### Which of the crystals that contain sulfur has the wanted minimum direct gap

Using PBE+D3(BJ) in SIESTA 5.4.2, we calculate the minimum direct gap of 12 crystals that contain sulfur one by one until a value of 0.288 eV, within 0.060 eV, is found. The mean atomic mass of each candidate is already known and is listed in the table below.

| candidate | mean atomic mass (u) |
|---|---|
| Ga4TeSeS2 (P3m1) | 69 |
| Mg3Zn2S5 (Immm) | 36 |
| Ga2SeS (C2/m) | 63 |
| Al4TeSeS2 (P3m1) | 47 |
| In4Se3S (P3m1) | 91 |
| SiS2 (P6_222) | 31 |
| Lu2SO2 (P-3m1) | 83 |
| Mg3Ag2S4 (P-43m) | 46 |
| In4TeSeS2 (P3m1) | 91 |
| In2SeS (P3m1) | 85 |
| CdZnS2 (P-4m2) | 60 |
| CdZnS2 (R3m) | 60 |

For crystals that contain sulfur, earlier results indicate that the minimum direct gap is mostly smaller where the mean atomic mass is higher. The choice of candidates follows this trend.

We begin with Al4TeSeS2, whose minimum direct gap comes out at 1.293 eV.

We are above the target, so a crystal with a higher mean atomic mass comes next. For Ga4TeSeS2, with 69 u, the value is 0.397 eV.

Too high. Following the rule of thumb, we move to a higher mean atomic mass and calculate Lu2SO2 (83 u), which gives 3.327 eV.

For Lu2SO2 the value has moved the wrong way, although the mean atomic mass suggested otherwise. This is a reminder that the mean atomic mass is only a rough guide, and the search continues. To bring the value down, the next candidate is In4TeSeS2, with a higher mean atomic mass, namely 91 u. Its result is 0.271 eV.

This value lies within the tolerance of the target, so this crystal is the one we were looking for.